I looked among 13 crystals of space group P3m1 for a bulk modulus of 107.1 GPa, within 4.0 GPa. The bulk modulus was calculated for one candidate after another, with PBEsol in GPAW 26.7.0.

Values of the volume per atom from earlier calculations are available for all candidates. They are listed here.

| candidate | volume per atom (Å³) |
|---|---|
| Zn3BeSeS3 | 18.748 |
| Zn3CdSe4 | 23.727 |
| Si2Ge2SnC | 19.466 |
| TiTaMo | 16.309 |
| B3BiSbAs | 17.129 |
| YZnAgP2 | 18.669 |
| HgCdSe2 | 28.558 |
| VGaC2 | 11.788 |
| Al3CuAg | 16.060 |
| MgZnSeS | 22.451 |
| Ga3SbAs2 | 24.870 |
| Mg2HgTe2S | 29.922 |
| In2CS | 20.474 |

I relied on a trend seen in earlier results for crystals of space group P3m1: where the volume per atom is larger, the bulk modulus mostly falls.

A first run for TiTaMo gives 193.4 GPa.

Since the result is too high, the next candidate has a larger volume per atom. I chose Ga3SbAs2 (24.870 Å³), which gives 63.0 GPa.

The linear estimate from the last two results is a volume per atom of about 21.975 Å³. Among the remaining crystals, MgZnSeS with 22.451 Å³ is nearest, and its result is 59.8 GPa.

Against the rule of thumb, MgZnSeS took the result further from the target. The volume per atom alone does not decide the outcome, and the search goes on. Since the result is too low, the next candidate has a smaller volume per atom. I chose B3BiSbAs (17.129 Å³), which gives 105.1 GPa.

So this is the crystal that the search was meant to find, reached after four runs.